### Selecting from films with (100) faces that contain nickel by density of states near the Fermi level

The task is to find, among 13 films with (100) faces that contain nickel, one whose density of states near the Fermi level equals 0.917 states/eV per atom within 0.050 states/eV per atom. Calculations with PBE in the unnamed code are done one candidate at a time.

We begin with known results. Earlier calculations provide the mean nearest-neighbour distance of each candidate, as listed below.

```
candidate,crystal structure,film,mean nearest-neighbour distance (Å)
Fe2CoNi(100),Imm2,6.2 Å,2.4213
LuNi2Ge2(100),I4/mmm,4.0 Å,2.3918
LaNi2SiSn(100),I4mm,8.5 Å,2.4359
Ni5Pd5Pt2Si5Ge3(100),–,"8 Å, Pt at the surface",2.3392
Ni3Te2(100),P2_1/m,12.2 Å,2.5274
NiPt(100),C2/m,17.4 Å,2.5980
Ni3Pt(100),C2/m,4.2 Å,2.4914
NiPb3P4(100),I-42m,11.9 Å,2.3875
Ni2CuPt(100),–,"9 Å, Cu at the surface",2.5200
NiSi(100),Pnma,10.4 Å,2.2831
Zr2Ni5Pd5Si5Ge3(100),–,"8 Å, Zr at the surface",2.3938
NiPtSi2(100),Pmn2_1,7.0 Å,2.3204
LaNiSi(100),I4_1md,6.3 Å,2.5376
```

Earlier results for films with (100) faces that contain nickel show a pattern. Those with a larger mean nearest-neighbour distance mostly have a higher density of states near the Fermi level. This guides the choice of candidates.

1. The starting candidate is Ni5Pd5Pt2Si5Ge3(100). The value obtained is 0.532 states/eV per atom.
2. This is too low. The next candidate should have a larger mean nearest-neighbour distance. We take Fe2CoNi(100), with a mean nearest-neighbour distance of 2.4213 Å. It gives 0.910 states/eV per atom.

With this result the target is met. The search ends here.